Crystals that contain vanadium: screening for a given formation energy

The question is which of 16 crystals that contain vanadium has a formation energy of -0.6126 eV/atom, within 0.0800 eV/atom. I calculated candidates one at a time using PBEsol in GPAW. From earlier calculations I have the mean nearest-neighbour distance for every candidate:

| candidate | structure | mean nearest-neighbour distance (Å) |
|---|---|---|
| VW2Si6 | Fmmm | 2.58 |
| NbVC2 | R-3m | 2.13 |
| VPbO3 | cubic perovskite | 2.09 |
| V6CN2 | P312 | 1.98 |
| VBS4 | I-4 | 1.97 |
| V2HgS4 | spinel | 2.43 |
| HfTiV2Mo8 | Pmm2 | 2.71 |
| VSe | Cmcm | 2.56 |
| VSi2 | P6_222 | 2.48 |
| VWN2 | Pmm2 | 2.11 |
| Hf2TiV2N5 | Immm | 2.11 |
| V6NiSi | Pm-3 | 2.38 |
| Y2VAsO8 | I-4m2 | 1.81 |
| VReB4 | P-6m2 | 1.92 |
| Ti7V | P-6m2 | 2.79 |
| Nb3V2N5 | Cm | 2.13 |

In earlier results for crystals that contain vanadium, the formation energy is mostly higher when the mean nearest-neighbour distance is larger. This trend guides the choice.

I started with Nb3V2N5, which gives -1.3076 eV/atom. That is too low, so next is a crystal with a larger mean nearest-neighbour distance: V2HgS4, with 2.43 Å. It gives -0.6983 eV/atom. From a linear estimate over the last two runs, the mean nearest-neighbour distance should be about 2.47 Å. The closest remaining candidate is VSi2 at 2.48 Å, which gives -0.5809 eV/atom. This crystal fits the target within the tolerance, and I stopped the search after three runs.